This section shows how to search a set of 11 crystals that contain zirconium for a density of states at the Fermi level of 1.251 states/eV per atom, within 0.030 states/eV per atom. The density of states at the Fermi level of each candidate is calculated in turn with PBE in CP2K. We already know the mean atomic mass of all candidates. It is listed below.

| candidate | mean atomic mass (u) |
|---|---|
| Zr3HfN4 (P4/mmm) | 63.5 |
| ZrTaCu2 (Pmma) | 99.8 |
| LaZrC4 (C2/m) | 46.4 |
| ZrHfN (Cmmm) | 94.6 |
| Sr2ZrRuO6 (I4/m) | 46.4 |
| Zr2HfCN2 (P3m1) | 66.8 |
| Zr2SiGe (Pmmm) | 70.8 |
| ZrC (NiAs type) | 51.6 |
| CeZr3 (Cu3Au type) | 103.4 |
| ZrCr2N3 (Immm) | 39.5 |
| ZrTi2N3 (Immm) | 38.2 |

Among crystals that contain zirconium, a higher mean atomic mass has mostly gone together with a higher density of states at the Fermi level in earlier results. This helps us decide which candidate to try next.

To begin with, we calculate ZrTaCu2 and find a density of states at the Fermi level of 1.077 states/eV per atom.

This is too low, so we next choose a crystal with a higher mean atomic mass: CeZr3, whose mean atomic mass is 103.4 u. It gives 1.265 states/eV per atom.

With this result we have found the crystal we were looking for, and no further candidates need to be examined.